The question is which of 11 crystals that contain tin reaches an effective hole mass of 0.78 mₑ, within 0.06 mₑ. Each candidate is calculated in turn, with revPBE in SIESTA.

Table: minimum direct gap for each candidate, from earlier calculations.

| candidate | structure | minimum direct gap (eV) |
|---|---|---|
| Sr2HfSnN4 | C2/m | 0.95 |
| Si3SnO8 | R3m | 2.72 |
| SnSiO3 | cubic perovskite | 2.30 |
| Si3SnO8 | P2/m | 2.26 |
| BaAg2SnS4 | I222 | 1.11 |
| CdSnSeS | Pmm2 | 1.17 |
| Ca2ZrSnO6 | P4/mmm | 2.49 |
| Ba2ZrSnO6 | P4/mmm | 1.83 |
| Ti2SnPbO6 | P4/mmm | 1.34 |
| Al2Ga2SnO8 | C2/m | 2.29 |
| Ge2Sn2Te3Se | Cm | 0.65 |

The choice uses a trend seen before in crystals that contain tin. Crystals of this kind with a larger minimum direct gap mostly have a larger effective hole mass. Run 1 is for Ca2ZrSnO6. It gives 1.50 mₑ. The result is too high. Next is a crystal with a smaller minimum direct gap: Ba2ZrSnO6, with 1.83 eV. It gives 1.48 mₑ. This is too high. The next choice is CdSnSeS, whose minimum direct gap is smaller, at 1.17 eV. It gives 0.74 mₑ. This is the crystal we were looking for. No further candidate is needed.